# Searching crystals of space group Pmmn that contain selenium for a wanted lattice parameter a

The goal is a lattice parameter a of 3.7147 Å, within 0.0200 Å. The candidates are 11 crystals of space group Pmmn that contain selenium. We compute them one by one using MACE-MPA-0 in MACE.

The mean atomic mass is available for all candidates. Here are the values:

```
candidate  mean atomic mass (u)
NaSbSe2                    75.7
Ge2SeS                     64.1
ZrTiSe4                    75.8
AlInSe2                    74.9
Sn2SeS                     87.1
Hg2SeS                    128.1
Zn2SeS                     60.4
Cd2SeS                     84.0
Mg2SeS                     39.9
LiSbSe2                    71.7
Pb2SeS                    131.4
```

Here is a rule of thumb for crystals of space group Pmmn that contain selenium. When the mean atomic mass is higher, the lattice parameter a is mostly larger, too. Earlier results support this, and we use it to choose. The first candidate is AlInSe2. Its lattice parameter a comes out at 3.6277 Å. Too low. We move to Cd2SeS, whose mean atomic mass is higher at 84.0 u. That gives 3.9697 Å. Fit a line through the two latest results. It suggests a mean atomic mass of roughly 77.2 u. Among the rest, ZrTiSe4 is closest with 75.8 u. That gives 3.7227 Å. This meets 3.7147 Å within the tolerance. So the search has found its crystal.